Question for this entry: at which pressure does the volume per atom of AgAsSe2 (R-3m) come to 21.668 Å³ (within 0.030 Å³)? I answer it with PBE runs in the unnamed plane-wave code. I can only run the calculations at 0, 0.5, 1, 1.5 and 2 GPa.

I started at 0 GPa and got 21.818 Å³. So far the result is too high. I know that pressure lowers the volume per atom, so the next setting to try was 0.5 GPa. It gave 21.655 Å³. This is within tolerance, so the search ends after two runs.